Out of 15 crystals of space group P3m1 that contain sulfur, one with a band gap of 1.5 eV is wanted, within 0.1 eV. The band gap of each candidate is calculated separately, with LDA in CP2K 2026.2. Earlier calculations give the formation energy of each candidate, as listed below.

```
candidate,formation energy (eV/atom)
GaTlSeS,-0.3768
GeSnSeS,-0.2778
Pb4TeSeS2,-0.3153
Ge4TeSe3S4,-0.2155
Al8Se7S,-0.7454
ZrSeS,-1.5828
MgZnS2,-1.1615
Hg6SeS5,-0.2581
Bi4SeS,-0.1486
Mo4SeS,0.0610
Zn5CdS5O,-0.9142
Zn6SeS5,-0.8928
Ge2SnS3,-0.3800
MgZn3S4,-1.0493
Cd3SeS2,-0.6170
```

Since earlier results for crystals of space group P3m1 that contain sulfur mostly pair a higher formation energy with a smaller band gap, the formation energy of each candidate serves as a guide to its band gap. The first candidate is GeSnSeS, and its band gap comes out at 0.0 eV. Since the value is too low, the next choice is MgZnS2, with a lower formation energy of -1.1615 eV/atom. The result is 2.3 eV. From the last two results, a straight line reaches the target at a formation energy of roughly -0.8541 eV/atom. The remaining candidate closest to this is Zn6SeS5, at -0.8928 eV/atom, and it gives 1.6 eV. This is the crystal the search was looking for.